The question here is which pressure gives SiO2 (I-42d) a minimum optical phonon frequency of 160.5 cm⁻¹, within 5.0 cm⁻¹. We calculate the minimum optical phonon frequency with PBEsol, using VASP. Our runs are limited to the settings 0, 2, 4 and 8 GPa.

We begin with a run at 0 GPa, which gives 125.1 cm⁻¹. I start at one end of the range, and the result falls short. This leaves settings on one side only. With 2 GPa, the value becomes 162.2 cm⁻¹. This meets the target of 160.5 cm⁻¹ within the tolerance, and the search finishes after two runs.